The question is which of 10 crystals of four elements has a density of 2.895 g/cm³, within 0.090 g/cm³. I calculated the density for one candidate at a time, with MACE-MPA-0 in MACE 0.3.16. Each candidate's mean atomic mass is already available. I list them below.

| candidate | structure | mean atomic mass (u) |
|---|---|---|
| SnPb2TeSe2 | Immm | 136.44 |
| Sr3HfTi2O9 | P4/mmm | 45.41 |
| ZrHfNi4Si4 | Cmmm | 61.68 |
| GaGePbH | P3m1 | 87.64 |
| KTaBi2O6 | P4mm | 73.40 |
| NbAlWC | P6_3mc | 78.93 |
| YZnAlPd | F-43m | 71.92 |
| Ba2SrHf3O9 | Cmmm | 69.45 |
| Y2AlGaO6 | R-3 | 37.05 |
| CaMgSO | R3m | 28.11 |

I went by a trend seen in earlier results for crystals of four elements. Those with a higher mean atomic mass mostly have a higher density.

The search began with NbAlWC. That gives 9.489 g/cm³.

Too high, so I picked CaMgSO, whose mean atomic mass is lower at 28.11 u. Its result is 2.930 g/cm³.

So this is the crystal that meets 2.895 g/cm³.